### Matching a desired elastic constant C12 across crystals with the Heusler structure that contain silicon

The aim was to identify, among 8 crystals with the Heusler structure that contain silicon, a crystal whose elastic constant C12 is 219.41 GPa to within 2.00 GPa, with each candidate calculated in turn by MACE-MPA-0 in MACE.

Table entries below give the formation energy of each candidate as known from earlier calculations.

```
candidate  formation energy (eV/atom)
MnCo2Si                        -0.450
MnMo2Si                        -0.149
Ni2RuSi                        -0.022
FeCo2Si                        -0.352
VMn2Si                         -0.554
MnW2Si                          0.091
V2MnSi                         -0.276
FeNi2Si                        -0.244
```

In earlier results for crystals with the Heusler structure that contain silicon, crystals with a higher formation energy mostly had a higher elastic constant C12 as well, which guides the selection here. We began with FeCo2Si, whose elastic constant C12 comes out as 210.94 GPa. With the result below the target, we turned to V2MnSi, whose formation energy of -0.276 eV/atom is higher, and found 170.83 GPa. Contrary to the rule of thumb, the result for V2MnSi moved away from the target, which shows that the formation energy alone does not determine the outcome. Being too low, this led us to a candidate with a higher formation energy, namely MnW2Si (0.091 eV/atom), for which the calculation gives 220.17 GPa. Since this lies within the tolerance, this crystal is the one that was looked for, and three runs were needed in all.